### Finding the pressure at which ZrO2 (fluorite) reaches a wanted maximum zone-centre phonon frequency without LO shift

For ZrO2 (fluorite), we ask which pressure gives a maximum zone-centre phonon frequency without LO shift of 581.12 cm⁻¹, with a tolerance of 2.00 cm⁻¹, and answer it with PBE runs in VASP 6.6.1. Runs can be performed at 0, 2.5, 5, 7.5 and 10 GPa, but not at any intermediate setting.

A first run at 0 GPa gives 548.44 cm⁻¹. A value that is too low at an end setting leaves only one direction open. Moving that way, we try 5 GPa next and find 565.52 cm⁻¹.

The last two runs suggest, on a straight line, a setting of about 9.6 GPa. We use 10 GPa and get 581.71 cm⁻¹. This lies within the tolerance, which completes the search.